Search for the biaxial strain in the (001) plane that gives LaAlO3 (cubic perovskite) a target minimum direct gap

At which biaxial strain in the (001) plane does the minimum direct gap of LaAlO3 (cubic perovskite) come to 3.425 eV, within 0.020 eV? Calculations with PBEsol, run in Quantum ESPRESSO 7.5, are used to answer this. Runs are restricted to the settings 0, +0.8, +1.6 and +2.4 %.

The first run is made at +1.6 %. Result: 3.312 eV. This is too low. With one run, the direction is not yet known, so a second run is made at 0 %, giving 3.536 eV. A straight line through the two latest results meets the target at about +0.79 %. The setting +0.8 % is taken as nearest and gives 3.423 eV. This is close enough to the target. The search was completed in three runs.

The table below lists the runs described above, in the sequence in which they were performed.

| strain (%) | minimum direct gap (eV) |
|---|---|
| 1.6 | 3.312 |
| 0 | 3.536 |
| 0.8 | 3.423 |